We determine the pressure at which Mg2SiO4 (Pnma) attains a density of 3.293 g/cm³ to within 0.007 g/cm³, using rigid-ion Morse in LAMMPS 22 Jul 2025. Only the settings 0, 1.5, 3, 4.5 and 6 GPa are admissible for the calculations.

At 0 GPa, the initial calculation yields 3.153 g/cm³. 3 GPa is chosen next because the value is too low and pressure raises the density. This run gives 3.228 g/cm³.

From a straight line through the last two runs, the target lies near 5.6 GPa. Running at the nearest setting, 6 GPa, yields 3.296 g/cm³. The search is complete after three runs, since this value matches the target within the tolerance.